# Finding the share of W replaced by Mo at which WN (WC type) reaches a given volume per atom

Calculations with LDA in VASP 6.6.1 are used to find the share of W replaced by Mo that brings the volume per atom of WN (WC type) to 9.78 Å³, within 0.01 Å³. Calculations are available only at the following settings: 0, 25, 50, 75 and 100 %.

The first run, at 25 %, gives 9.93 Å³.
Since the value is too high and its trend unknown, a second run is made at 75 %. It yields 9.84 Å³.
The direction was right and the distance too short. At 100 %, the value is 9.78 Å³.
The result meets the target of 9.78 Å³ within the tolerance, so no further run is needed. The search took three runs.